**Matching a target formation energy within crystals that contain aluminium**

This search covers 9 crystals that contain aluminium. The target formation energy is -0.717 eV/atom, within 0.080 eV/atom. Candidates are calculated one after the other with SevenNet-0 in SevenNet.

Table: mean nearest-neighbour distance for each candidate, from earlier calculations.

| candidate | structure | mean nearest-neighbour distance (Å) |
|---|---|---|
| LuAl3 | Cu3Au type | 2.97 |
| AlGa4As4P | R3m | 2.45 |
| Al4Ni3Pt | P4/mmm | 2.53 |
| Li2AlGaO4 | Pc | 1.86 |
| LuAlIn2O6 | P4/mmm | 2.07 |
| ZnAl3 | P6_3/mmc | 2.79 |
| V4AlTe8 | F-43m | 2.67 |
| Lu3ScAl2Ga2O12 | R3 | 1.97 |
| VMnAlCo | F-43m | 2.51 |

Earlier data on crystals that contain aluminium: mean nearest-neighbour distance and formation energy mostly rise together. So a larger mean nearest-neighbour distance points to a higher formation energy. This guides the selection.

1. Start with ZnAl3. The run gives 0.019 eV/atom.
2. This is too high. The next choice is Al4Ni3Pt, whose mean nearest-neighbour distance is smaller, at 2.53 Å. It gives -0.744 eV/atom.

This crystal meets the target. The search is complete.